This section searches 9 crystals of space group P3m1 for a Fermi velocity of 6.22 ×10⁵ m/s, within 0.10 ×10⁵ m/s. Each candidate is calculated in turn with PBE in GPAW 26.7.0. Atomic positions and cells were relaxed beforehand with rev-vdW-DF2. The mean atomic mass is known for all candidates. The table lists it.

| candidate | mean atomic mass (u) |
|---|---|
| GaInBiN | 102 |
| Ge2PbC | 91 |
| B2TeC | 40 |
| TiPbSeC | 87 |
| ZrPbAsN | 97 |
| GePbTeC | 105 |
| GePbSeC | 93 |
| SiGe2C | 46 |
| Ge2SnC | 69 |

Among crystals of space group P3m1, a higher mean atomic mass mostly goes with a higher Fermi velocity. The search uses this to pick candidates. The first candidate is GePbTeC. Its Fermi velocity comes out as 12.20 ×10⁵ m/s. This result is too high. A crystal with a lower mean atomic mass is therefore next. This is SiGe2C, with a mean atomic mass of 46 u. It gives 7.31 ×10⁵ m/s. This is above the target. The next crystal is B2TeC, whose mean atomic mass of 40 u is lower. It gives 6.22 ×10⁵ m/s. The tolerance is met. The search ends after three runs.